The task is to find, among 16 crystals that contain selenium, a crystal whose band gap is 0.783 eV within 0.060 eV. Each candidate is calculated in turn with r2SCAN, using GPAW.

For each candidate the formation energy has been calculated before, and the values are listed in the table.

| candidate | structure | formation energy (eV/atom) |
|---|---|---|
| Ge6TeSe5 | C2/m | −0.1182 |
| Mg3ZnSe4 | P4/mmm | −1.2208 |
| PbSe | P6_3/mmc | −0.5546 |
| AlAgSe2 | I-42d | −0.7377 |
| CdCu2SiSeS3 | Cm | −0.6034 |
| HgPbSe2 | R-3m | −0.3954 |
| Zr2Sn2SeS7 | Cm | −1.0878 |
| Cd2TeSe | C2 | −0.6482 |
| Ge2SnTe2Se | Cm | −0.1479 |
| Cs2Pd2PtSe4 | Fmmm | −0.8617 |
| CdHgSeS | I-4m2 | −0.5209 |
| MgZn7Se2S6 | P3m1 | −1.0390 |
| In2CuAgTe2Se2 | C2 | −0.4428 |
| ZnPb2Te2Se | P3m1 | −0.4475 |
| AgSbSeS | R3m | −0.1211 |
| Zn8TeSe3S4 | P3m1 | −0.8601 |

Among crystals that contain selenium, a higher formation energy has mostly gone with a smaller band gap in earlier results, and this guides which candidate to try.

Take Zr2Sn2SeS7 first. Its calculated band gap is 0.579 eV. That is too low, so we turn to a crystal with a lower formation energy: Mg3ZnSe4, whose formation energy is −1.2208 eV/atom. It gives 0.803 eV. This is the crystal that meets the target of 0.783 eV, and we stop after two runs.